### Picking a crystal by its band gap from crystals that contain oxygen

In this exercise I search 10 crystals that contain oxygen for a band gap of 1.74 eV, within 0.10 eV, calculating one candidate at a time with PBE in CP2K.

Here is the formation energy of each candidate, as known from previous calculations.

| candidate | formation energy (eV/atom) |
|---|---|
| BaNb2Al2Pb3O12 (I4mm) | -2.306 |
| Ca2TeO (R-3m) | -1.963 |
| Lu2TaNbO8 (C2) | -3.201 |
| HfPdO3 (R-3) | -1.947 |
| YTaO4 (I4_1/amd) | -3.218 |
| Sr3TiMoO8 (R3m) | -2.773 |
| TiIrO4 (Cmmm) | -1.869 |
| Lu2YBiO6 (P4/mmm) | -2.314 |
| Si2GePbN4O2 (P1) | -0.735 |
| Al2Cd3O6 (R3m) | -1.658 |

For crystals that contain oxygen, a higher formation energy has mostly gone with a smaller band gap in earlier results, and this guides my choice.

1. I start with Al2Cd3O6. The calculation gives 0.00 eV.
2. Since the value is too low, I move to Lu2YBiO6, whose formation energy is lower at -2.314 eV/atom. The result is 0.00 eV.
3. I need a higher value, so I go to a crystal with a lower formation energy. For Lu2TaNbO8, with -3.201 eV/atom, I get 3.55 eV.
4. By a straight line through the two latest results, the target should lie at a formation energy near -2.749 eV/atom. The remaining crystal closest to this is Sr3TiMoO8 (-2.773 eV/atom). Its result is 2.44 eV.

At this point I have to report that the search found nothing. From the rule I followed and the results collected, the formation energy of the wanted crystal should lie between -2.773 eV/atom and -2.314 eV/atom. No candidate still on my list has a formation energy in that range. For comparison, the closest result was Sr3TiMoO8's, 2.44 eV.